Problem: find the strain along [010] under uniaxial stress for which the calculated effective electron mass of TiO2 (C2/m) lies within 0.020 mₑ of 2.109 mₑ. Method: PBE, in CP2K. Only the following settings are available for runs: -2, -1, 0, +1 and +2 %.

The run at 0 % comes first and gives 2.016 mₑ. The value is below the target. With only one run we do not yet know the direction, so we try −1 % and obtain 1.959 mₑ. A straight line through the last two runs reaches the target at about +1.6 %. The nearest available setting is +2 %, which gives 2.261 mₑ.

Since the target falls between the values at 0 % and +2 %, the next run is at +1 %, in between. The result is 2.114 mₑ. That is within the tolerance, and the search is complete. Between the runs, interpolation puts the exact target of 2.109 mₑ at about +0.95 %.